### Finding the thickness of a film with (001) faces that gives TiO2 (I4_1/amd) the wanted minimum direct gap

The task here is to find the thickness of a film with (001) faces at which TiO2 (I4_1/amd) has a minimum direct gap of 1.67 eV, allowing 0.01 eV either way. The calculations use LDA in CP2K 2026.2. The crystal structures used here had already been relaxed with PBE. I can only run the calculation at the following settings: 4.9, 7.3, 9.7 and 12.1 Å.

I begin at 4.9 Å, which gives 2.00 eV. Since I began at an extreme setting and the value was too high, every remaining candidate lies on one side of it. I therefore move to 7.3 Å and obtain 1.77 eV. The last step went the right way but not far enough, so I go further, to 9.7 Å. It gives 1.69 eV. I am moving the right way but have not arrived yet. The next run, at 12.1 Å, gives 1.67 eV. The result is close enough to the target, so I end the search after four runs.